## Which biaxial strain in the (100) plane gives the wanted mean nearest-neighbour distance for Ni2PtIrSi4 (Pm)

For Ni2PtIrSi4 (Pm), I need the biaxial strain in the (100) plane that brings the mean nearest-neighbour distance to 2.3633 Å, within 0.0020 Å. The runs use MACE-MPA-0 in MACE. I can only run the calculation at -2, -1, 0, +1 and +2 %.

Starting point +2 %. Result: 2.3847 Å.

So far the result is too high. I know that stretching a crystal usually moves its atoms apart. That points to 0 %, and there I got 2.3635 Å. That is within the tolerance, so I stop here.